To find the pressure that brings the lattice parameter a of Zn2Cd4TeS5 (P3m1) to 4.0755 Å (within 0.0020 Å), I ran a series of PET-OMAD-S calculations with UPET. You can't pick an arbitrary value here. Runs are possible only at 0, 0.5, 1 and 2 GPa.

I started at 2 GPa, which gives 4.0471 Å.

At this point the result is too low. The physics helps here: pressure usually shortens the lattice parameters. So 1 GPa is the sensible next step, and it returns 4.0686 Å.

Fitting a straight line to the last two runs suggests 0.68 GPa. The closest setting on offer is 0.5 GPa, and the result is 4.0800 Å.

Between 0.5 GPa and 1 GPa the result passes through 4.0755 Å, yet both land outside the tolerance. There is no setting in between to try. Of the two, 0.5 GPa comes closer, giving 4.0800 Å. Interpolating linearly, the target would be reached at roughly 0.70 GPa.